The question here is which of 11 aluminium-doped crystals has a substitution energy of -0.97 eV, within 0.10 eV. The substitution energy is calculated for one candidate at a time with PET-OMat-S in UPET. The table below lists the change in volume per atom of each candidate, as known from earlier calculations.

| candidate | crystal structure | defect | change in volume (%) |
|---|---|---|---|
| Li3Ga2 | R-3m | Al-doped, cell of 35 atoms | 0.5 |
| GaCuSe2 | P3m1 | Al-doped, cell of 36 atoms | -0.2 |
| NiCu2SnSe4 | I-4 | Al-doped, cell of 32 atoms | -1.8 |
| GaIr | CsCl type | Al-doped, cell of 32 atoms | -0.2 |
| Si6GeC5 | Pmm2 | Al-doped, cell of 48 atoms | 0.7 |
| MgZn3Cd2O6 | P3m1 | Al-doped, cell of 36 atoms | -2.4 |
| Li2SiO3 | Cmc2_1 | Al-doped, cell of 36 atoms | 1.3 |
| Zn2HgS3 | P6_3mc | Al-doped, cell of 36 atoms | -1.5 |
| Si14GePb | P-42m | Al-doped, cell of 32 atoms | 0.9 |
| Ca5Si3 | I4/mcm | Al-doped, cell of 32 atoms | 1.4 |
| SiSn | R-3m | Al-doped, cell of 28 atoms | 0.7 |

The choice is guided by earlier results for aluminium-doped crystals, where the substitution energy is mostly higher when the change in volume per atom is larger.

1. The first candidate is Al-doped Li2SiO3, whose substitution energy comes out as 2.13 eV.
2. With the last result too high, Al-doped NiCu2SnSe4 is chosen next for its smaller change in volume per atom of -1.8 %. Its calculation gives -0.95 eV.

With this value the crystal meets the requirement, and no further candidates need to be calculated.